Crystals that contain sulfur screened for a target minimum direct gap

This memo describes a search among 11 crystals that contain sulfur for a crystal whose minimum direct gap is 1.44 eV, within 0.06 eV. Each candidate is calculated in turn with WC in SIESTA. The crystal structures had been relaxed with PBE before these calculations were run.

The following table gives the mean atomic mass of every candidate. These values are known beforehand.

| candidate | mean atomic mass (u) |
|---|---|
| In2SeS (Pmn2_1) | 85.2 |
| Ga2SeS (Pmn2_1) | 62.6 |
| Mg3TeSeS (P3m1) | 51.9 |
| Zn4CdTeS4 (R3m) | 63.0 |
| Al2SeS (Pmn2_1) | 41.2 |
| Mg5Hg3Se4S4 (R3m) | 73.0 |
| Pb2SeS (P4/mmm) | 131.4 |
| Zn2CdSeS2 (P3m1) | 64.4 |
| Mg3HgSeS3 (P3m1) | 56.1 |
| Hf3TiS8 (P-4m2) | 70.0 |
| Mg6ZnS7 (R-3m) | 31.1 |

For crystals that contain sulfur, earlier results indicate that the minimum direct gap is mostly smaller where the mean atomic mass is higher. The choice of candidates follows this trend.

Starting with Zn4CdTeS4, the calculated minimum direct gap is 0.18 eV.

That is too low. A candidate with a lower mean atomic mass is needed, so Mg6ZnS7 (31.1 u) comes next and gives 2.27 eV.

From the last two results, a straight line reaches the target at a mean atomic mass of roughly 43.8 u. The remaining candidate closest to this is Al2SeS, at 41.2 u, and it gives 1.68 eV.

A linear estimate puts the target at a mean atomic mass of about 45.3 u. Of the remaining crystals, Mg3TeSeS comes closest with 51.9 u, and its calculation gives 1.40 eV.

The search ends with Mg3TeSeS, whose value of 1.40 eV meets the target after four runs.